A search of crystals that contain oxygen for a target density

This section shows how to search a set of 8 crystals that contain oxygen for a density of 3.867 g/cm³, within 0.100 g/cm³. The density of each candidate is calculated in turn with PBE in VASP. We already know the mean atomic mass of all candidates. It is listed below.

| candidate | mean atomic mass (u) |
|---|---|
| Zn2WGeO6 (R3) | 48 |
| NbVO4 (P-42_1m) | 35 |
| Sr2Fe2S2OF2 (I4/mmm) | 45 |
| IrRuW2O10 (Cm) | 59 |
| YTlPdO4 (I4mm) | 66 |
| Ce3ZrO8 (Pm-3m) | 53 |
| Si3CO8 (C2/m) | 19 |
| HfSiO4 (Pmma) | 45 |

Within crystals that contain oxygen, earlier results show that the density is mostly higher when the mean atomic mass is higher. This observation guides the choice that follows.

1. For the first run we choose YTlPdO4, and obtain 8.165 g/cm³.
2. The result exceeds the target. Following the rule of thumb, we move to a lower mean atomic mass and calculate Si3CO8, whose mean atomic mass is 19 u. The result is 3.895 g/cm³.

The value of 3.895 g/cm³ for Si3CO8 lies within the tolerance, so no further candidates need to be calculated. The search took two runs.